**Exercise: choosing among crystals that contain nitrogen by density**

Which of these 13 crystals that contain nitrogen reaches a density of 10.19 g/cm³, within 0.50 g/cm³? Candidates are calculated singly with PET-OMat-S in UPET 0.3.1. The candidates, with their known mean atomic mass:

| candidate | structure | mean atomic mass (u) |
|---|---|---|
| ZrHfMoN3 | P-3m1 | 67.9 |
| Ta4CN | P-3 | 125.0 |
| Hf2CN | R-3m | 95.7 |
| Ga2In2As3N | R3m | 76.0 |
| V3Al3N8 | P-6 | 24.7 |
| Zr4CrN5 | Immm | 48.7 |
| Y2InN3 | C2/m | 55.8 |
| NbAl2Mo3N6 | P3m1 | 43.2 |
| Ti2InN | P6_3/mmc | 56.1 |
| FeN | NiAs type | 34.9 |
| HfMoN2 | P3m1 | 75.6 |
| Al4SiSN2 | I-42m | 24.5 |
| HfW5N6 | P-31m | 98.5 |

Earlier results for crystals that contain nitrogen show mean atomic mass and density mostly rising together: a higher mean atomic mass, a higher density. The next candidate is chosen accordingly.

Calculating NbAl2Mo3N6 first yields a density of 7.43 g/cm³.

Since the value is too low, ZrHfMoN3 follows, its mean atomic mass being higher at 67.9 u. It yields 9.99 g/cm³.

Its value matches 10.19 g/cm³ within the tolerance, so this is the crystal looked for.